The task was to find the pressure at which the density of K3LiO2 (Pn-3m) reached 2.79 g/cm³, within 0.03 g/cm³. This was determined with PBEsol calculations in VASP 6.6.1. Runs were restricted to 0, 4, 8, 12 and 16 GPa.

The starting point was 0 GPa. The result was 2.28 g/cm³. The last result was too low. The next setting, 8 GPa, was chosen on the side indicated by the fact that pressure raises the density. It gave 2.67 g/cm³. A straight-line estimate through the last two results gave roughly 10.5 GPa. Rounded to the nearest available setting, 12 GPa, this yielded 2.81 g/cm³. This satisfied the target value, 2.79 g/cm³, within the tolerance. The search was stopped after three runs.